## Band gap across crystals of space group Cm

Target: a band gap of 2.6 eV, within 0.1 eV. The candidates are 16 crystals of space group Cm. We run optB88-vdW calculations in SIESTA, one crystal after another. Earlier calculations give the formation energy of each candidate. The table below lists them.

```
candidate  formation energy (eV/atom)
Ge7SnSe8                      -0.3285
Ga3SbAsP3                     -0.1145
Hf3GeO8                       -3.1711
Nb3W3C5                       -0.3266
ZrHf2SnO8                     -3.2782
ZrGePb2N4                     -0.4899
Zr2HfMoN4                     -1.5615
In5Ag4Au3                     -0.0393
GeBiSbS4                      -0.5238
AlGaIn2O6                     -2.1898
Ta3W3C5                       -0.3320
Rb2KNaS6                      -1.0970
B6AsP5                        -0.3880
MgZnO2                        -2.4520
CoNiRu2                        0.1332
Bi3As                          0.0586
```

Earlier results for crystals of space group Cm show a trend. Those with a higher formation energy mostly have a smaller band gap. We use this to guide the choice.

First up is In5Ag4Au3, with a band gap of 0.0 eV. The value falls short. Hf3GeO8 has a lower formation energy, namely -3.1711 eV/atom. We calculate it and get 2.6 eV. Hf3GeO8 meets the target with 2.6 eV. The search took two runs.